Finding the biaxial strain in the (0001) plane that gives TiWSiC (R3m) a chosen in-plane stress

We want to know at which biaxial strain in the (0001) plane the in-plane stress of TiWSiC (R3m) reaches −6.035 GPa, within 0.600 GPa. We answer this with PBEsol calculations in SIESTA 5.4.2. Runs are available at -2.4, -1.2, +1.2 and +2.4 % and at no other settings.

The search opens with a run at +1.2 %, which gives 2.631 GPa. The value obtained so far is too high. Since more stretching needs more tensile stress, the next run uses −2.4 %, which gives −6.080 GPa. With this result inside the tolerance, we stop after two runs.